The task is to identify which of 8 films with (010) faces reaches an electron affinity of 3.82 eV within 0.09 eV. Calculations with HSE06@PBE in GPAW treat one candidate at a time. Before these calculations, all structures were relaxed with r2SCAN.

The following table reports the band gap of each candidate from earlier calculations.

| candidate | crystal structure | film | band gap (eV) |
|---|---|---|---|
| AlB3P2N2(010) | Cm | 4.6 Å | 1.3 |
| ZnBeHgTe3(010) | Cm | 4.3 Å | 2.7 |
| In3AsP2(010) | Imm2 | 12.6 Å | 1.3 |
| TaTlS3(010) | Pnma | 5.2 Å | 2.3 |
| Li3Al2GaO6(010) | C2/m | 8.5 Å | 5.1 |
| CaCl2(010) | Pnnm | 9.6 Å | 6.8 |
| Ga3Sb2P(010) | Imm2 | 18.7 Å | 0.8 |
| Al2Ga2AsP3(010) | Cm | 5.9 Å | 1.2 |

Within films with (010) faces, earlier results link a larger band gap to a smaller value of electron affinity in most cases. The candidates are chosen accordingly.

For Al2Ga2AsP3(010), the first candidate, the calculation gives 4.76 eV.

The result lies above the target. The search therefore moves to ZnBeHgTe3(010), whose band gap is larger at 2.7 eV, and obtains 3.09 eV.

A straight line through the last two results places the target at a band gap of about 2.0 eV. Of the remaining candidates, TaTlS3(010) comes closest with 2.3 eV, and it gives 4.50 eV.

The search ends without a match. According to the results obtained and the rule guiding the search, the wanted crystal should have a band gap between 2.3 eV and 2.7 eV, yet no candidate still untried falls in this range. The nearest value, 4.50 eV, belongs to TaTlS3(010).